For Ba2LaCu3O7 (Pmmm), the mean nearest-neighbour distance depends on pressure. The aim is a value of 2.0943 Å, within 0.0020 Å. The calculations are done with r2SCAN in VASP 6.6.1. The settings at which a calculation may be performed are restricted to 0, 2.5, 5, 7.5 and 10 GPa.

A first calculation at 10 GPa gives 2.0659 Å. So far the result was too low. It is known that pressure usually brings the atoms closer together. That pointed to 7.5 GPa as the next setting. The run gave 2.0748 Å. Draw a straight line through the last two results. It meets the target near 2.0 GPa. The closest setting is 2.5 GPa, which gives 2.0944 Å. This result is within the tolerance. In total the search used three runs.